There are 14 crystals that contain silver to choose from. We want one with a shear modulus of 25.50 GPa, give or take 2.00 GPa. Each candidate is calculated in turn with PBEsol in the unnamed plane-wave code.

Past calculations have worked out the formation energy for each of these crystals. The table below collects them.

| candidate | structure | formation energy (eV/atom) |
|---|---|---|
| AgPdSn | I4/mmm | -0.2888 |
| CuAg | WC type | 0.1378 |
| AgPtMo2 | Pmm2 | 0.0824 |
| Zr4Ti4CuAg3 | I4mm | -0.0676 |
| AgGaS2 | I-42d | -0.5313 |
| Cu2AgRh | P4/mmm | 0.1165 |
| Cs4AgAu3O4 | Fmm2 | -0.8393 |
| GaAgSiSe4 | I-4 | -0.4185 |
| Ag2AsPN4 | I-4 | 0.1940 |
| In3Ni2Ag | Cmmm | -0.1281 |
| AgAuSn | I4/mmm | -0.1316 |
| Zn2AlAgSe3S | Cm | -0.6543 |
| Al3Co2Ag | P4/mmm | -0.4390 |
| AlGaCuAgTe4 | I-4 | -0.2424 |

For crystals that contain silver, earlier results point one way. When the formation energy is higher, the shear modulus is mostly higher too. That helps decide which candidate to try.

We start with Al3Co2Ag. The result is 67.72 GPa.

To bring the value down, we need a lower formation energy. Zn2AlAgSe3S has -0.6543 eV/atom and gives 24.57 GPa.

The result is within the tolerance of the target value. This crystal is the answer.